Setting the volume per atom of Al2Cu (I4/mcm) by variation of pressure

The pressure giving a volume per atom of 14.1 Å³ ± 0.1 Å³ for Al2Cu (I4/mcm) is sought. Runs are made with optB86b-vdW in VASP 6.6.1. Only the settings 0, 2.5, 5 and 7.5 GPa are available for calculation.

Run 1, at 0 GPa: 14.7 Å³. The value so far is too high. Since pressure lowers the volume per atom, the next setting was taken on the side this indicates: 2.5 GPa, which gave 14.4 Å³.

The linear estimate is about 5.0 GPa. Nearest setting: 5 GPa. Result: 14.1 Å³. The value is within the tolerance, and the search was stopped here, after three runs.